The goal is a Young's modulus of 169 GPa, within 5 GPa. There are 8 crystals that contain phosphorus to choose from, and each is calculated with PET-OMat-S in UPET 0.3.1 only when needed. Before starting, look at the volume per atom of the candidates, which earlier calculations provide:

| candidate | structure | volume per atom (Å³) |
|---|---|---|
| Al2Ga2In3P7 | R3m | 23.180 |
| B3SbAsP | Cm | 14.483 |
| Al2Ga2SbAsP2 | C2 | 23.586 |
| NbWAs2P2 | Cm | 16.884 |
| Ga4InSb4P | R3m | 29.443 |
| Ta2WMoP4 | Pm | 15.465 |
| Al4InAs2P3 | R3m | 22.959 |
| Hf5P4C | I4/m | 16.946 |

For crystals that contain phosphorus, the volume per atom and the Young's modulus mostly move in opposite directions in earlier results, with a larger volume per atom going with a lower Young's modulus. The choice below follows this. Starting with Al2Ga2SbAsP2, the result is 99 GPa. The result is too low, so the search moves to a smaller volume per atom. For Hf5P4C, with 16.946 Å³, the value is 211 GPa. The result is too high, so the search moves to a larger volume per atom. For Al4InAs2P3, with 22.959 Å³, the value is 100 GPa. After three runs, the search stops without a match. The results so far and the rule behind the search say that the wanted crystal should have a volume per atom between 16.946 Å³ and 22.959 Å³. None of the untried candidates falls in that range. The closest result was that of Hf5P4C, with 211 GPa.